Finding the right share of Sn replaced by Ge for a target band gap of ScAuSn (half-Heusler)

For ScAuSn (half-Heusler), which share of Sn replaced by Ge brings the band gap to 0.226 eV, give or take 0.008 eV? We find out by running r2SCAN in the unnamed plane-wave code. Only the settings 0, 25, 50, 75 and 100 % can actually be computed here.

The first run, at 100 %, gives 0.386 eV.

We started at the edge of the range and landed too high. From here the search can only go one way, so we try 50 %. This gives 0.289 eV.

Going by a straight line through the two latest runs, the target sits at about 18 %. We run at 25 % and obtain 0.259 eV.

Right direction, too small a step. Going on to 0 % gives 0.230 eV.

That is within the tolerance, so the search ends here after four runs.

The following table gathers the runs discussed above and keeps the order in which they were run.

<table>
<tr><th>share replaced (%)</th><th>band gap (eV)</th></tr>
<tr><td>100</td><td>0.386</td></tr>
<tr><td>50</td><td>0.289</td></tr>
<tr><td>25</td><td>0.259</td></tr>
<tr><td>0</td><td>0.230</td></tr>
</table>